I searched 9 crystals of four elements for a longitudinal speed of sound of 7.73 km/s, allowing 0.10 km/s. The calculations were made with PET-OMat-S in UPET, one candidate after another. The mean atomic mass is already known for every candidate and is listed below:

```
candidate,mean atomic mass (u)
ZrHfMo2Si2 (Pmc2_1),86.3
MnFe2CoPt2 (P4/mmm),102.6
CdAg2SnSe4 (Ama2),95.3
Zn2CdHgS4 (P1),71.5
Ga4In2As3P3 (Cm),68.9
HfTi2C2N (I4mm),52.0
TaNbWC3 (P3m1),82.3
MgCdSn2P4 (I-4),62.3
AlIn2Sb2N (P3m1),85.7
```

To choose the next candidate, I relied on earlier results for crystals of four elements: those with a higher mean atomic mass mostly show a lower longitudinal speed of sound.

1. The first calculation, for AlIn2Sb2N, gave 3.51 km/s.
2. Since this falls short of the target, I turned to a crystal with a lower mean atomic mass, namely HfTi2C2N (52.0 u), and obtained 7.74 km/s.

That result identifies the crystal I was looking for, and no further candidates were examined.